A target band gap of 0.566 eV for Si5Ge (I-4m2), within 0.004 eV, is approached by varying the pressure, with each run computed using TPSS in VASP. Only the settings 0, 1, 2 and 4 GPa were accessible to the calculations.

An initial run at 1 GPa yields 0.587 eV. As this value lies above the target and the direction of change is not yet known, a second run is performed at 4 GPa, giving 0.527 eV. The target is estimated at roughly 2.1 GPa by a straight line through the last two points. The calculation is performed at the nearest available setting, 2 GPa, giving 0.567 eV. With this value, the target of 0.566 eV is reached within the tolerance after three runs, and the search was stopped.